Calculations in LAMMPS 22 Jul 2025 with EAM are used here. They should find the strain along [010] under uniaxial stress at which FeNiPd (Imm2) reaches a mean nearest-neighbour distance of 2.557 Å, within 0.001 Å. Only a limited set of settings is available. It consists of -3, -2, -1 and 0 %.

At -2 %, the first run gives 2.564 Å. We know that stretching a crystal usually moves its atoms apart. The current value is too high. This points to -3 % as the next setting. The result is 2.557 Å. It meets the tolerance. In total the search took two runs.